Out of 13 crystals of space group Pm-3m, I wanted one whose Young's modulus came to 276 GPa within 20 GPa. I ran MACE-MPA-0 calculations in MACE, one candidate after another. Earlier calculations had given the volume per atom for every candidate, listed below.

```
candidate,volume per atom (Å³)
HfTi3N4,10.20
TaMo3C4,10.68
Sr3GaO,27.06
Ti3NbC4,10.50
Na3IO,21.52
CaNi3C,12.36
Ti4C3N,10.02
Ca3MnO4,13.50
TiNb3N4,10.66
AlFe3C,10.51
Ta4SiC3,12.38
Nb15Al,18.08
Sc3TlB,20.33
```

Among crystals of space group Pm-3m, earlier results showed volume per atom and Young's modulus mostly moving in opposite directions: a larger volume per atom usually meant a lower Young's modulus. This guided the choice.

1. The first candidate was Na3IO, and its Young's modulus came out as 63 GPa.
2. The result fell short, so the next pick was Ca3MnO4, which has a smaller volume per atom (13.50 Å³). That gave 187 GPa.
3. That was too low, so I took a crystal with a smaller volume per atom next: TiNb3N4, with a volume per atom of 10.66 Å³. It gave 238 GPa.
4. Too low, so I moved to a smaller volume per atom and tried HfTi3N4, whose volume per atom is 10.20 Å³. The result was 376 GPa.
5. Since the value was too high, I went for AlFe3C, with a larger volume per atom of 10.51 Å³. It came out at 300 GPa.

No untried candidate had a volume per atom between 10.51 Å³ and 10.66 Å³, which is where the results and the search rule placed the crystal we were after. I closed the search at that point. The closest value came from AlFe3C, at 300 GPa.